The biaxial strain in the (0001) plane is sought at which WMo3N4 (P6_3mc) has a volume per atom of 10.28 Å³, to within 0.03 Å³. The volume per atom is calculated with PET-MAD-S 1.6 using UPET 0.3.1. Runs can be performed at -2, -1, 0, +1 and +2 %, and at no other setting.

A first calculation at 0 % gives 10.05 Å³.

It is known that stretching a crystal usually gives it more volume. As the value was too low, the search moved to +2 %, and the result was 10.30 Å³. This lies within the tolerance of the target value, and the search ends here.